Screening films that contain gallium for a wanted electron affinity

Using LDA in CP2K 2026.2, we calculate the electron affinity of 13 films that contain gallium one by one until one comes within 0.06 eV of 3.99 eV. These calculations start from structures that had already been relaxed with PBE. The table below lists the band gap for each candidate, as found in earlier calculations.

```
candidate            crystal structure    film  band gap (eV)
Al2GaAs2N(100)                    Imm2   3.8 Å           2.13
Ga2O3(100)                        C2/m  18.2 Å           1.80
Al2Ga2SbAs3(11-20)                 R3m   6.2 Å           0.27
Al4GaSb2As3(11-20)                 R3m   6.3 Å           0.20
AlGaIn3As3N2(010)                   Cm   5.8 Å           0.51
Al2Ga3As5(100)                    Imm2   4.1 Å           1.71
GaIn3Sb4(010)                       Cm   9.3 Å           0.60
Ga6As5P(010)                        Cm   6.1 Å           0.34
AlGaInN3(11-20)                   P3m1   8.2 Å           0.77
Al3Ga2As2P3(100)                  Imm2   5.9 Å           0.40
Al3Ga3Bi2SbAs3(010)                 Cm  19.2 Å           0.30
ScGaO3(11-20)                      R-3  10.4 Å           2.94
Al2Ga3P5(100)                    I-4m2   3.9 Å           1.97
```

The choice is guided by a trend seen in earlier results for films that contain gallium: the ones with a larger band gap mostly have a smaller electron affinity.

Our first calculation is for Ga2O3(100). The result is 5.68 eV. Too high, so the next candidate should have a larger band gap. We take ScGaO3(11-20) (2.94 eV) and get 4.00 eV. This is close enough to the target of 3.99 eV, so the search ends with this crystal after two runs.